Target: a formation energy of -0.30 eV/atom for ThCoSn (P-62m), within 0.01 eV/atom. Setting varied: share of Sn replaced by Pb. Method: PBEsol in the unnamed plane-wave code. The data set covers 0, 33.3, 66.7 and 100 % and no other settings.

At 33.3 %, the first run gives -0.49 eV/atom. This is below the target, and the direction is not yet known. The next run is at 66.7 % and gives -0.40 eV/atom.

The last step went the right way but not far enough. The next run is at 100 %, further on. It gives -0.30 eV/atom. The result is within the tolerance, so no further run is needed.